# Ionisation energy of TiO2 (P4_2/mnm) as a function of thickness of a film with (100) faces

This entry determines the thickness of a film with (100) faces at which the ionisation energy of TiO2 (P4_2/mnm) reaches 7.352 eV, within 0.020 eV, using RPBE calculations in SIESTA. Runs exist for 4.6, 6.9, 9.2 and 11.5 Å only.

The first run, at 4.6 Å, gives 7.571 eV.

Too high a value at the very first setting, which lies at one end of the range, leaves settings on one side only. Of these, 6.9 Å is tried next and gives 7.352 eV. Here the result is close enough to 7.352 eV to fall within the tolerance, which ends the search.